**Zn2Hg4Te3Se3 (Pm): setting the density through the choice of share of Se replaced by S**

Which share of Se replaced by S brings the density of Zn2Hg4Te3Se3 (Pm) to 7.259 g/cm³, within 0.010 g/cm³? Calculations with PET-OMAD-S in UPET can answer this. Please keep in mind that only 0, 33.3, 66.7 and 100 % can be computed. Intermediate settings are not accessible.

At 0 %, the calculation gives 7.337 g/cm³. Since the starting point was an extreme setting and the result was too high, the search can only move in one direction. The next candidate is 33.3 %, and it yields 7.265 g/cm³. This meets the target within the tolerance. The search is complete after two runs.